Selecting from crystals of space group Pm-3m by density of states near the Fermi level

The aim is to find which of 11 crystals of space group Pm-3m has a density of states near the Fermi level of 0.99 states/eV per atom, to within 0.03 states/eV per atom. The density of states near the Fermi level is calculated for one candidate at a time with r2SCAN in the unnamed plane-wave code. Each candidate's mean nearest-neighbour distance is already known from earlier work and is given in the table below.

| candidate | mean nearest-neighbour distance (Å) |
|---|---|
| Ti3AlC | 2.26 |
| InNi3N | 2.08 |
| Sc3CuO | 2.34 |
| Y3MgN | 2.64 |
| Y3AlO | 2.56 |
| ThB6 | 1.82 |
| Hf4O | 2.43 |
| ZrTi3N4 | 2.17 |
| Y3GaO | 2.54 |
| LaRh3B | 2.31 |
| Y3InO | 2.58 |

Candidates are picked using a trend seen in earlier results for crystals of space group Pm-3m, where a larger mean nearest-neighbour distance mostly goes with a higher density of states near the Fermi level.

The first candidate is ThB6, with a density of states near the Fermi level of 0.22 states/eV per atom. As the result is too low, the search moves to a larger mean nearest-neighbour distance, choosing Y3MgN (2.64 Å). This gives 1.01 states/eV per atom. This is the crystal that matches 0.99 states/eV per atom, so the search finishes here.